### Notes on strain along [0001] under uniaxial stress and the target volume per atom of ScAlIn2O6 (R3)

Goal for ScAlIn2O6 (R3): find the strain along [0001] under uniaxial stress that gives a volume per atom of 11.095 Å³, to within 0.020 Å³. Runs are done in VASP at the PBEsol level. Calculations are limited to -4.5, -3, -1.5 and 0 %.

At -1.5 % the result is 11.144 Å³.

Stretching a crystal usually gives it more volume. With the value too high, that points to -4.5 % as the next setting. Result: 10.960 Å³.

A straight line through the last two runs reaches the target at about -2.3 %. The nearest available setting is -3 %, which gives 11.052 Å³.

Neighbouring settings -3 % and -1.5 % bracket 11.095 Å³, and neither result is within the tolerance. So no setting is found. -3 % comes closest with 11.052 Å³. Interpolating linearly gives about -2.3 % for the target.